## Tuning the density of BaMgTe2O7 (Ama2) by strain along [100] under uniaxial stress

This section determines the strain along [100] under uniaxial stress at which the density of BaMgTe2O7 (Ama2) reaches 5.60 g/cm³, within 0.01 g/cm³. The answer is obtained from r2SCAN calculations in VASP 6.6.1. The available runs are restricted to the settings -3, -1.5, 0, +1.5 and +3 %.

The first run, at +1.5 %, gives 5.62 g/cm³. As the current value is too high and stretching a crystal usually lowers its density, the search moves to +3 %. The result there is 5.60 g/cm³. The result agrees with the target of 5.60 g/cm³ within the tolerance, so no further run is needed.